# Biaxial strain in the (100) plane as a control parameter for the effective hole mass of HfSiCO6 (P1)

The question addressed here is the biaxial strain in the (100) plane needed for the effective hole mass of HfSiCO6 (P1) to reach 2.58 mₑ within 0.02 mₑ. It is answered by SCAN calculations run in VASP 6.6.1. The geometries had been optimized with PBEsol prior to the calculations reported here. Calculations are available only at 0, +1, +2 and +3 %.

At 0 %, the starting point, the value is 2.70 mₑ. A value that is too high at the extreme setting of the range leaves only one direction open. The search continued with +2 % and obtained 2.48 mₑ. A linear estimate from the last two runs places the target near +1.1 %. The closest setting that can be used is +1 %, and it yields 2.57 mₑ. With this result inside the tolerance, the search is complete.